Finding the strain along [001] under uniaxial stress for a target density in Hf8N5 (P-4m2)

The task is to find the strain along [001] under uniaxial stress that gives Hf8N5 (P-4m2) a density of 13.36 g/cm³. The result may differ from the target by 0.01 g/cm³. Each run uses r2SCAN in VASP 6.6.1. We can run calculations at the following settings only: 0, +1.2, +2.4 and +3.6 %.

A first calculation at 0 % yields 13.53 g/cm³.

At this point the value is too high. The relevant fact is that stretching a crystal usually lowers its density. This points to +2.4 % as the next setting. The run gives 13.35 g/cm³.

The result falls inside the tolerance. The search is complete.

Between the runs, the value would be exactly 13.36 g/cm³ at about +2.27 %, by interpolation.